# Tuning the minimum direct gap of In2Ge2O7 (Fd-3m) by biaxial strain in the (001) plane

The question is which biaxial strain in the (001) plane brings the minimum direct gap of In2Ge2O7 (Fd-3m) to 1.1 eV, with a tolerance of 0.1 eV. It is answered with PBEsol calculations in VASP 6.6.1. Only the following settings can be computed: 0, +1.2, +2.4 and +3.6 %.

A first run at 0 % yields 1.4 eV.

The first run used the setting at one end of the range. Its value was too high. Only settings on one side are left, so +1.2 % is next. It gives 1.1 eV. This is within the tolerance, and the search ends here.